Which of these 15 crystals of three elements has a mean nearest-neighbour distance of 1.8659 Å, within 0.0400 Å? We find out by running PET-OMat-S in UPET on one candidate at a time. The table gives the mean atomic mass of each candidate, which we know from the start:

| candidate | structure | mean atomic mass (u) |
|---|---|---|
| Rb3BrCl2 | P-3m1 | 68 |
| Al2CuAg | Heusler | 56 |
| ZrWC2 | R-3m | 75 |
| Si6SnC | R3m | 37 |
| Fe3PdB2 | Fmm2 | 49 |
| Nb2GeC | P6_3/mmc | 68 |
| In5As4N | I-4m2 | 89 |
| Zn5Hg3Se8 | P3m1 | 98 |
| NbGe2B | P3m1 | 62 |
| ZrTiSi2 | Pmn2_1 | 49 |
| Ta3Nb4W | Pmmm | 137 |
| GdVO4 | I4_1/amd | 45 |
| TiWO5 | Pmm2 | 45 |
| Ti2NiSn | Ama2 | 68 |
| Mg4Te3S | P-4m2 | 64 |

We lean on a trend from earlier results. In crystals of three elements, the ones with a higher mean atomic mass mostly show a larger mean nearest-neighbour distance, and that tells us where to look.

We begin with Al2CuAg and get 2.6886 Å. That lands too high. We choose GdVO4, which has a lower mean atomic mass of 45 u, and get 1.8448 Å. This crystal meets 1.8659 Å, and we need to look no further.